### Matching a wanted mean nearest-neighbour distance across crystals that contain oxygen

Calculations with PBEsol in the unnamed plane-wave code, one candidate at a time, look for a mean nearest-neighbour distance of 1.7348 Å within 0.0200 Å among 11 crystals that contain oxygen. Each candidate with its mean atomic mass, known beforehand:

| candidate | structure | mean atomic mass (u) |
|---|---|---|
| LaYGa2O6 | P4/mmm | 46 |
| AlGaO3 | R32 | 29 |
| LaScNb2O8 | Cm | 41 |
| Ca2GeO4 | P-3m1 | 31 |
| VPO4 | Cmmm | 24 |
| KLaTaFeO6 | P4mm | 51 |
| Ba2VMnO6 | Pmm2 | 48 |
| YBi3Se2O4 | Amm2 | 94 |
| Y3MgO | Pm-3m | 61 |
| Ge3PbO8 | Cmmm | 46 |
| TiO2 | P4_2/nmc | 27 |

Among crystals that contain oxygen, those with a higher mean atomic mass have mostly had a larger mean nearest-neighbour distance in earlier results, which guides the search. First candidate: KLaTaFeO6, 2.0856 Å. Above the target, so a lower mean atomic mass is tried next. TiO2, at 27 u, gives 1.8861 Å. The value is above the target, so the next candidate has a lower mean atomic mass. This is VPO4 (24 u), which gives 1.7400 Å. Match found after three runs: this crystal meets 1.7348 Å within tolerance.